### PbO (Pbcm): the pressure required for a given lattice parameter c

Calculations with rev-vdW-DF2 in VASP 6.6.1 were used to find the pressure at which PbO (Pbcm) has a lattice parameter c of 4.7719 Å, within 0.0008 Å. Runs can only be carried out at the following settings: 0, 1, 2, 3 and 4 GPa.

First, a run at 0 GPa was made, giving 4.7841 Å. Because the result so far was too high and pressure usually shortens the lattice parameters, 1 GPa was chosen next. It gave 4.7808 Å. A linear estimate from the last two runs puts the target at about 3.7 GPa, so the nearest setting available, 4 GPa, was used next. It gave 4.7671 Å. The last two runs, joined by a straight line, reach the target at about 2.9 GPa. The run at 3 GPa, the nearest available setting, gave 4.7718 Å. With this result the target of 4.7719 Å is reached within the tolerance, and the search was ended after four runs.